**Searching crystals that contain nitrogen for a wanted Fermi velocity**

Among 10 crystals that contain nitrogen, we look for one that reaches a Fermi velocity of 6.27 ×10⁵ m/s, within 0.30 ×10⁵ m/s, calculating each candidate with MS2 in GPAW. The following table collects the mean nearest-neighbour distance of the candidates, as earlier calculations give it.

```
candidate  structure  mean nearest-neighbour distance (Å)
ZrN        rock salt                                2.283
NbN        rock salt                                2.195
TiN          WC type                                2.147
HfN        rock salt                                2.254
VN         rock salt                                2.056
MoN          WC type                                2.174
RuWCN           Pmm2                                2.158
BN           WC type                                1.799
TiN        rock salt                                2.117
WN           WC type                                2.185
```

Earlier results for crystals that contain nitrogen show that those with a larger mean nearest-neighbour distance mostly have a higher Fermi velocity, and this guides the choice of the next candidate.

We begin with TiN (WC type) and obtain 2.95 ×10⁵ m/s. Since the value is too low, we choose ZrN, with a larger mean nearest-neighbour distance of 2.283 Å. The calculation gives 10.32 ×10⁵ m/s. A linear estimate from the last two results points to a mean nearest-neighbour distance near 2.208 Å. The closest remaining candidate is NbN (2.195 Å), which yields 9.12 ×10⁵ m/s. The result lies above the target. We therefore turn to RuWCN, whose mean nearest-neighbour distance of 2.158 Å is smaller, and obtain 3.14 ×10⁵ m/s. A linear estimate gives a mean nearest-neighbour distance of about 2.177 Å. MoN comes nearest among the remaining candidates, with 2.174 Å, and its result is 6.45 ×10⁵ m/s. This value meets the target of 6.27 ×10⁵ m/s, so the search has found its crystal.